For Cd2TeSe (R3m), we want the share of Te replaced by S that gives a volume per atom of 26.409 Å³ within 0.200 Å³. Calculations with PET-OMAD-S in UPET settle this. We can run the calculations at 0, 33.3, 66.7 and 100 %, and at no other settings.

Our first run is at 66.7 %. It yields 27.840 Å³. Too high so far, and with one point the direction is unknown. The run at 0 % gives 31.116 Å³. A straight line through the two latest results hits the target at about 96 %. The closest setting is 100 %, with a result of 26.389 Å³. This result is close enough to 26.409 Å³, so we stop here.